**Finding the share of S replaced by Te at which AsS2 (P2_1) has the required maximum gap near the Fermi level**

LDA calculations in CP2K are used to find at which share of S replaced by Te the maximum gap near the Fermi level of AsS2 (P2_1) equals 0.84 eV, within 0.01 eV. All calculations start from structures relaxed with rVV10. Calculations can be carried out only at the following settings: 0, 2.08, 3.12 and 6.25 %.

The search starts at 0 %, which gives 0.99 eV.

With the first run at the end of the available range and its result too high, all remaining candidates lie on one side. 2.08 % is tried next and gives 0.87 eV.

This moved toward the target without reaching it, so 3.12 % is tried next and gives 0.84 eV.

This meets the target of 0.84 eV within the tolerance, and no further runs are needed after three runs.